## Exercise: choosing among crystals that contain hafnium by mean nearest-neighbour distance

Task: search 11 crystals that contain hafnium for a mean nearest-neighbour distance of 2.17 Å within 0.02 Å, running PET-MAD-S 1.6 in UPET for one candidate at a time. The mean atomic mass of each candidate is already known:

```
candidate      structure  mean atomic mass (u)
Hf5NbC6             C2/m                    88
Zr3HfCN3            Amm2                    63
ScHfN2            P4/nmm                    63
HfPbO4            I4_1md                    75
HfTi2C3           I4/mmm                    52
HfC            NiAs type                    95
K2Hf2O5             Pnna                    57
ZrHfSiGeO8           I-4                    42
HfTiSe4               Pc                    90
HfTi2TaSi4          Pmmm                    71
HfTi2TaSi4Ge4       C222                    72
```

Guide: in earlier results for crystals that contain hafnium, the mean nearest-neighbour distance is mostly larger where the mean atomic mass is higher.

1. Candidate 1 is ZrHfSiGeO8, which gives 1.78 Å.
2. To bring the value up, we choose a higher mean atomic mass. HfTi2TaSi4 has 71 u and gives 2.61 Å.
3. By a straight line through the last two points, the target needs a mean atomic mass near 56 u. K2Hf2O5, with 57 u, is closest among the rest and yields 2.15 Å.

This is the crystal sought, found after three runs.